The task is to find a crystal among 13 crystals of space group P3m1 that contain phosphorus whose minimum direct gap is 1.9 eV. A deviation of 0.1 eV is allowed. We calculate one candidate after another with PBE0@PBE in GPAW. These calculations start from structures relaxed with PBE. The mean atomic mass is already known for each candidate. The table lists it.

| candidate | mean atomic mass (u) |
|---|---|
| B3SbAsP | 43.3 |
| Ga3InP4 | 56.0 |
| Al3As2P | 43.6 |
| Ga3As2P | 65.0 |
| AlInP2 | 50.9 |
| Al3Ga2BP6 | 34.8 |
| GaBPN | 31.4 |
| GaInAsP | 72.6 |
| Ga3In3AsP5 | 65.3 |
| AlGa3P4 | 45.0 |
| Al4Ga2Sb4AsP | 70.0 |
| AlGaIn2P4 | 56.3 |
| AlGa4InP6 | 50.5 |

The choice is guided by earlier results for crystals of space group P3m1 that contain phosphorus. In those, the mean atomic mass and the minimum direct gap mostly move in opposite directions. A higher mean atomic mass therefore points to a smaller minimum direct gap. First comes Ga3In3AsP5. The calculated minimum direct gap is 1.4 eV. Too low. We move to a lower mean atomic mass and choose Ga3InP4 (56.0 u). The result is 2.1 eV. A linear estimate from the last two results points to a mean atomic mass near 58.7 u. The closest remaining candidate is AlGaIn2P4 (56.3 u). The result is 2.1 eV. Too high. We move to a higher mean atomic mass and choose Ga3As2P (65.0 u). The result is 2.0 eV. This crystal meets the tolerance. The search ends after four runs.